The aim is to find the biaxial strain in the (0001) plane at which RbYS2 (R-3m) has a density of 3.71 g/cm³, within 0.01 g/cm³. Each run is a PBEsol calculation in VASP 6.6.1. Only the settings -0.8, 0, +0.8 and +1.6 % are available for runs.

The first run, at 0 %, gives 3.75 g/cm³. The result so far is too high, and stretching a crystal usually lowers its density. This points to +1.6 %. Result: 3.67 g/cm³. From the last two runs, a linear estimate gives roughly +0.80 %. The closest setting that can be used is +0.8 %. It yields 3.71 g/cm³. That meets the target of 3.71 g/cm³. Search complete.